**Finding the pressure that gives GaN (wurtzite) a chosen isotopically pure lattice thermal conductivity at 300 K**

The goal is to find the pressure that gives GaN (wurtzite) an isotopically pure lattice thermal conductivity at 300 K of 387 W/(m K), within 4 W/(m K). Calculations with PBEsol in VASP are used for this. Results can be computed for 0, 4, 8 and 12 GPa, but not for any other setting.

A first run is made at 8 GPa. It gives 371 W/(m K). The result is below the target. With only one run, the direction is not yet known. A second run at 12 GPa gives 389 W/(m K).

This value is close enough to 387 W/(m K). No further runs are needed. An interpolation between the runs gives about 11.56 GPa for exactly 387 W/(m K).